Finding the share of W replaced by In that gives W (bcc) a chosen density

For W (bcc), we search for the share of W replaced by In that brings the density to 19.142 g/cm³, accepting any result within 0.600 g/cm³. All runs use r2SCAN in GPAW. Runs are available at 0, 25, 50, 75 and 100 % and at no other settings.

The search opens with a run at 25 %, which gives 16.388 g/cm³. Since the result is below the target and one run gives no direction, we add a run at 50 %, which yields 13.912 g/cm³. The last step went the wrong way, so the next run is at 0 %, on the other side. It gives 19.110 g/cm³. This is within the tolerance, so the search is complete.